Strain along [110] under uniaxial stress as a means of setting the band gap of TiSnPb2O6 (Fm-3m)

At which strain along [110] under uniaxial stress does the band gap of TiSnPb2O6 (Fm-3m) attain 2.22 eV, within a tolerance of 0.01 eV? This question is addressed by LDA calculations in CP2K 2026.2. All calculations were performed on structures previously relaxed at the PBE level. The available runs are restricted to settings of -2, -1, 0, +1 and +2 %.

A first calculation is made at 0 %, giving 2.30 eV. This value is too high, and since a single run does not indicate the direction of change, a second run is made at -2 %. It gives 2.32 eV. Reversing direction after the unfavourable step, we perform a run at +1 %, which gives 2.26 eV. A linear estimate based on the last two runs places the target near +3.0 %. The closest available setting is +2 %, which yields 2.21 eV. The value thus meets the target of 2.22 eV within the stated tolerance, and the search ends here after four runs.